Finding the biaxial strain in the (0001) plane that gives Cu (hcp) a chosen strain normal to the plane

We want the strain normal to the plane of Cu (hcp) to come to -0.545 %, within 0.100 %, and ask which biaxial strain in the (0001) plane achieves this. The answer comes from r2SCAN+rVV10 calculations in VASP 6.6.1. We can carry out runs at -1.6, -0.8, +0.8 and +1.6 % and at no other settings.

The first run, at -0.8 %, gives 0.578 %. So far the value is too high. Physics gives a clear hint here: a crystal that is stretched in a plane usually gets thinner across it. Following that hint, we move to +0.8 % and obtain -0.503 %. This result lies within the tolerance, which completes the search.